**Effect of biaxial strain in the (0001) plane on the density of TiMoN2 (P-3m1)**

The biaxial strain in the (0001) plane at which TiMoN2 (P-3m1) attains a density of 7.47 g/cm³, within 0.01 g/cm³, is sought through calculations with LDA in SIESTA 5.4.2. Values exist only at 0, +0.5, +1 and +1.5 %, with no intermediate settings.

The search starts at 0 %, with 7.53 g/cm³. It is known that stretching a crystal usually lowers its density. As the value obtained so far is too high, +1 % is chosen next and yields 7.41 g/cm³.

A straight line through the last two runs reaches the target at about +0.50 %, and the nearest available setting, +0.5 %, gives 7.47 g/cm³. This is within the tolerance of the target, and the search ends.